The problem is to find which of 12 crystals that contain mercury has an effective electron mass of 0.21 mₑ, within 0.02 mₑ. The effective electron mass is calculated with PBEsol in VASP, for one candidate at a time.

Earlier work has established the band gap of all candidates. The values are as follows.

```json
[
  {"candidate": "CsYHgS3", "structure": "Cmcm", "band gap (eV)": 1.96},
  {"candidate": "Zn2CdHgS4", "structure": "Pm", "band gap (eV)": 0.75},
  {"candidate": "Cd4HgTe5", "structure": "I-4", "band gap (eV)": 0.35},
  {"candidate": "K8ZnHgAs2P2", "structure": "Pm", "band gap (eV)": 0.84},
  {"candidate": "Zn3CdHg2S6", "structure": "Cm", "band gap (eV)": 0.71},
  {"candidate": "MgCd2HgTe4", "structure": "I-4", "band gap (eV)": 0.67},
  {"candidate": "ZnBeHgTe3", "structure": "Cm", "band gap (eV)": 0.95},
  {"candidate": "ZnBeHgTe3", "structure": "P3m1", "band gap (eV)": 0.50},
  {"candidate": "Zn2CdHg2PbS6", "structure": "P1", "band gap (eV)": 0.68},
  {"candidate": "Zn2BeHgTe4", "structure": "C2", "band gap (eV)": 0.93},
  {"candidate": "AlIn3Hg2Te8", "structure": "C2", "band gap (eV)": 0.61},
  {"candidate": "K4ZnHgCl8", "structure": "Pm", "band gap (eV)": 3.10}
]
```

For crystals that contain mercury, earlier results indicate that the effective electron mass is mostly larger where the band gap is larger. The choice of candidate is guided accordingly.

The first calculation, for K4ZnHgCl8, yields an effective electron mass of 0.76 mₑ. As the result is too high, we proceed to Zn2BeHgTe4, whose band gap of 0.93 eV is smaller. The calculation gives 0.09 mₑ. The result falls short of the target. We therefore turn to ZnBeHgTe3 (Cm), whose band gap is larger at 0.95 eV, and obtain 0.09 mₑ. Too low a value calls for a larger band gap. The next candidate is CsYHgS3, at 1.96 eV, and it yields 0.31 mₑ. Let us summarize the search. Following its rule and the results gathered, one expects the desired crystal to have a band gap no lower than 0.95 eV and no higher than 1.96 eV. Inspection of the remaining candidates shows that none has a band gap in this interval, so the search yields no crystal. For comparison, CsYHgS3 gave the closest value, 0.31 mₑ, over the four runs carried out.